There are 11 candidates, all crystals that contain antimony. The goal is a c-axis phonon-limited resistivity at 300 K of 65 μΩ cm, with a tolerance of 4 μΩ cm. Calculations use PBEsol in the unnamed code, one crystal at a time.

The table lists the Drude plasma energy for each candidate. The values come from earlier calculations.

| candidate | Drude plasma energy (eV) |
|---|---|
| In2Cu2SnSb (P-4m2) | 6.6 |
| VSb2 (I4/mcm) | 3.2 |
| Zr2GaSb3 (P-4m2) | 3.8 |
| Ag2AuSb (P-3m1) | 7.7 |
| La3Sb2S (P-3m1) | 2.8 |
| NiAuSnSb (P3m1) | 6.0 |
| ZrGeSb (P4/nmm) | 4.4 |
| Ga2SbP (R-3m) | 7.9 |
| CuAgSb2 (P-3m1) | 7.1 |
| ScHfSb (P4/nmm) | 3.5 |
| AlInSbN (R3m) | 3.1 |

Earlier results for crystals that contain antimony show a trend. Those with a higher Drude plasma energy mostly have a lower c-axis phonon-limited resistivity at 300 K. This guides the choice.

The first candidate is ScHfSb. Its c-axis phonon-limited resistivity at 300 K comes out at 107 μΩ cm.

The result exceeds the target. So the search moves to a higher Drude plasma energy, picking NiAuSnSb (6.0 eV). The result is 19 μΩ cm.

Fitting a straight line to the last two points gives a Drude plasma energy of about 4.7 eV. ZrGeSb, at 4.4 eV, is the nearest match left. It yields 63 μΩ cm.

This is the crystal sought. The search ends.